Which of 11 crystals of three elements has a density of 2.740 g/cm³, within 0.400 g/cm³? This is found by calculations with MACE-MPA-0 in MACE, one candidate at a time.

The mean atomic mass of each candidate is available beforehand. It is shown here.

```
candidate	mean atomic mass (u)
Al3P2N (Pm)	26.15
YRh2Si2 (I4/mmm)	70.18
HfCo4Ge6 (I-42m)	77.27
ScHfSi (P6_3/mmc)	83.84
Ti2Sn3O10 (Cmm2)	40.79
HfV2N3 (I4/mmm)	53.73
MgSnO2 (P3m1)	43.75
Pb4Te3S (Pm-3m)	155.46
CoRe6Mo (P-6m2)	159.02
HfWC2 (P4/mmm)	96.59
NbCdSb2 (P3m1)	112.21
```

Among crystals of three elements, a higher mean atomic mass has mostly been found together with a higher density. The choice of candidates is guided by this. The first candidate is HfCo4Ge6. Its density comes out as 8.668 g/cm³. The value is too high. The next candidate, Ti2Sn3O10, has a lower mean atomic mass (40.79 u). For it, 5.744 g/cm³ is obtained. Too high a value is found. Next comes Al3P2N, whose mean atomic mass is lower, at 26.15 u. The result is 2.608 g/cm³. This crystal meets the requirement. The search is finished after three runs.